# Searching films that contain lead for a chosen band gap

We look for a crystal among 14 films that contain lead with a band gap of 2.63 eV. A deviation of up to 0.10 eV is accepted. Each candidate is calculated separately with Quantum ESPRESSO at the PBE level. Earlier calculations cover the mean nearest-neighbour distance of each candidate. The values are collected in this table.

```
candidate        crystal structure                     film  mean nearest-neighbour distance (Å)
PbSO3(010)                  P2_1/m                    8.1 Å                                1.746
PbSbAsO6(11-20)               P312                   10.4 Å                                1.935
AgPb(110)                        –  13 Å, Ag at the surface                                3.104
SrPbF4(11-20)                 R-3m                    6.3 Å                                2.471
Pb3Se2S(11-20)               P-3m1                    4.3 Å                                2.790
PbSnS2(110)                 Pmc2_1                   14.8 Å                                2.661
PbBi(110)                   P4/mmm                    7.5 Å                                3.448
PbTe(001)                rock salt                   13.1 Å                                3.086
PtRhPb4(110)                  Cmme                    7.6 Å                                2.835
MnCoPb(11-20)             P6_3/mmc                    9.0 Å                                2.568
CdPbSeS(11-20)                 R3m                    6.2 Å                                2.634
SnPbBi2(11-20)                P3m1                    7.6 Å                                3.108
Pb6SeS5(110)                  P2/m                    3.7 Å                                2.653
SiPbC2(11-20)                  R3m                    5.1 Å                                1.868
```

Earlier results for films that contain lead show a trend. Those with a larger mean nearest-neighbour distance mostly have a smaller band gap. We use this to guide the choice. The search begins with AgPb(110), which gives 0.00 eV. The value falls short. SiPbC2(11-20) has a smaller mean nearest-neighbour distance, namely 1.868 Å. We calculate it and get 0.00 eV. This is too low. So we pick a crystal with a smaller mean nearest-neighbour distance: PbSO3(010), at 1.746 Å. It gives 2.66 eV. The result is close enough to the target. So this crystal is the one we wanted.